The aim is to find the biaxial strain in the (001) plane at which the volume per atom of Al6As5P (Pm) equals 22.433 Å³ to within 0.070 Å³. Calculations were performed with r2SCAN in VASP. The computed settings are restricted to -4.5, -3, -1.5 and 0 %.

The first run, at -4.5 %, gives 20.953 Å³. The value obtained so far is too low, and stretching a crystal usually gives it more volume. The search therefore moved to -1.5 %, where the result is 21.941 Å³. The last two results, connected by a straight line, meet the target at about 0.0 %. At 0 %, the closest available setting, the result is 22.445 Å³. This value lies within the tolerance of the target, and the search stops here.